From a set of 10 crystals that contain selenium, a crystal with a mean nearest-neighbour distance of 2.8086 Å, allowing a deviation of 0.0090 Å, is to be found. Each candidate is calculated individually in the unnamed code at the rVV10 level. The candidates are listed below together with their mean atomic mass, which is known beforehand.

```
candidate      structure  mean atomic mass (u)
Mo4Te7Se              Pm                 113.0
SeCO                 R3m                  35.7
ScGeSnSbSe3S2       P3m1                  73.2
TaWSe4             P-6m2                 113.4
TiSn2Se2S4          C2/m                  63.5
WSnTe2Se2           P3m1                 119.3
Sn3TeSe5              R3                  97.6
NbWMo2Se8           Pmm2                  91.7
BiSbSe3             C2/m                 113.5
NbTeSe             P-3m1                  99.8
```

In earlier results for crystals that contain selenium, the mean nearest-neighbour distance is mostly larger when the mean atomic mass is higher. The selection of candidates is based on this.

The search starts with SeCO, which gives 1.3553 Å.

The last result falls short of the target. A candidate with a higher mean atomic mass is therefore calculated: WSnTe2Se2 (119.3 u), which yields 2.8105 Å.

This is within the tolerance around the target of 2.8086 Å, so this crystal is the one sought. The search is ended after two runs.